## Choice of a crystal with a prescribed shear modulus from crystals that contain nitrogen

Which of 11 crystals that contain nitrogen comes to a shear modulus of 50.14 GPa, within 5.00 GPa? Calculations with PBE in the unnamed plane-wave code, made one candidate at a time, answer this. Earlier calculations provide the following values of the volume per atom for the candidates.

| candidate | volume per atom (Å³) |
|---|---|
| Ga6As3PN2 (P31m) | 18.7 |
| SiGe4SnN8 (P1) | 11.9 |
| Al2B2AsPN2 (P3m1) | 12.1 |
| TaVN2 (Imm2) | 9.9 |
| MoN (NiAs type) | 10.1 |
| ZrTi2N3 (Immm) | 10.5 |
| Zr3Hf3N8 (Imm2) | 13.6 |
| Sc4AlGaN6 (C2) | 10.7 |
| TaN (rock salt) | 10.8 |
| Si3Ge3N8 (P-6) | 11.6 |
| Sc3GaN4 (P-43m) | 13.9 |

Earlier results show a tendency among crystals that contain nitrogen: a larger volume per atom mostly goes with a lower shear modulus. This served as a guide for the choice.

I began with Zr3Hf3N8, which gave 89.90 GPa. The value was too high. Sc3GaN4 has a larger volume per atom (13.9 Å³) and gave 47.18 GPa. Its value matches the target of 50.14 GPa within the tolerance, so this is the crystal I was looking for.